We look for the pressure at which Zn3SeS2 (P3m1) has a volume per atom of 20.01 Å³. A deviation of up to 0.08 Å³ is accepted. The calculations use PBEsol in VASP. We can run calculations at the following settings only: 0, 1.5, 3 and 6 GPa.

The first setting tried is 0 GPa. The calculation gives 20.26 Å³. The current value is too high. From physics, pressure lowers the volume per atom. The search therefore moves to 1.5 GPa. This run gives 19.87 Å³. No available setting meets the target. The results for 0 GPa and 1.5 GPa lie on either side of 20.01 Å³. Both miss the tolerance. The closest is 1.5 GPa, which gives 19.87 Å³. Straight-line interpolation puts the target at about 1.0 GPa.